The question is at which thickness of a film with (001) faces the band gap of TiO2 (I4_1/amd) reaches 1.39 eV, within 0.02 eV. This is answered by calculations with PBE in SIESTA. Prior to these calculations, the geometries were relaxed using another method, PBEsol. The available settings are limited to 4.8, 7.2, 9.6 and 12 Å.

A first calculation was made at 9.6 Å, giving 1.45 eV. As the result is too high and the direction is not yet clear from one point, 4.8 Å was tried as well. This gives 1.83 eV.

The direction was wrong. At 12 Å, on the other side, 1.39 eV is obtained. The target of 1.39 eV is thus met within tolerance, and the search stops here.

The runs are summarized in the following table, in chronological order.

```
thickness (Å)  band gap (eV)
9.6                     1.45
4.8                     1.83
12                      1.39
```